The aim is to find which of 9 crystals that contain aluminium has a Young's modulus of 285 GPa, within 9 GPa. The Young's modulus is calculated for one candidate at a time with PET-OMat-S in UPET.

Earlier calculations provide the formation energy of all candidates. They are collected in the table below.

\begin{tabular}{lrr}
\hline
candidate & structure & formation energy (eV/atom) \\
\hline
Y2ScAl2N5 & C2/m & -1.4265 \\
AlGaAg2Te4 & Pc & -0.3300 \\
Al6CoNi3 & P3m1 & -0.5748 \\
Al2Pt & I4/mcm & -0.7149 \\
Al3Ga3Sb2N4 & Cm & -0.3991 \\
ScAlIn2N4 & Fmmm & -0.5501 \\
Sc2AlAg5 & R-3m & -0.2600 \\
Al4NiIrRu2 & R-3m & -0.7828 \\
Al3GaB2As4P2 & Cm & -0.2063 \\
\hline
\end{tabular}

The candidates are crystals that contain aluminium. For such crystals that contain aluminium, earlier results link a higher formation energy with a lower Young's modulus in most cases. The choice relies on this link.

The first candidate is Al3GaB2As4P2, with a Young's modulus of 126 GPa. The result is too low, so the next candidate has a lower formation energy: Al4NiIrRu2, at -0.7828 eV/atom. It gives 290 GPa. This crystal meets the target, which ends the search.